The question is at which biaxial strain in the (0001) plane the volume per atom of HfV5CN5 (P3m1) reaches 9.466 Å³, within 0.020 Å³. We answer it with PBE calculations in GPAW 26.7.0. We can only run the calculation at a fixed set of settings, namely -3.6, -2.4, -1.2 and 0 %.

So first we try -1.2 %. That gives 9.308 Å³. The value so far is too low. We know that stretching a crystal usually gives it more volume, so the next setting should lie on the side that corrects this. That points to 0 %, which gives 9.464 Å³. Since this is within the tolerance of the target value, there is no need for another run.